The aim is to find the pressure at which AsCl3 (R-3) has a minimum direct gap of 3.28 eV, to within 0.02 eV. Runs are made with vdW-DF in SIESTA. The available settings are 0, 1.5, 3 and 6 GPa. Runs at other values are not possible.

Run 1 is at 1.5 GPa. It gives 3.13 eV.

The result lies below the target. To find the direction, a second point is calculated at 3 GPa. It gives 3.04 eV.

From the last two results, a straight line meets the target at roughly -1.0 GPa. The run at 0 GPa, the closest available, gives 3.29 eV.

This is within the tolerance, so the search stops here.